The question addressed here is which share of Ge replaced by Si gives Ge (R-3) a lattice parameter c of 5.80 Å, to within 0.01 Å. Runs are carried out with LDA in CP2K 2026.2. It should be borne in mind that the workflow permits runs at 0, 12.5, 50, 87.5 and 100 % alone.

Starting at 50 % yields 5.68 Å.

Since the result falls short of the target and one run alone cannot indicate the direction, a second run at 0 % is made. This gives 5.80 Å. The search therefore stops at 0 %, where the value of 5.80 Å meets the target of 5.80 Å. In all, two runs were needed.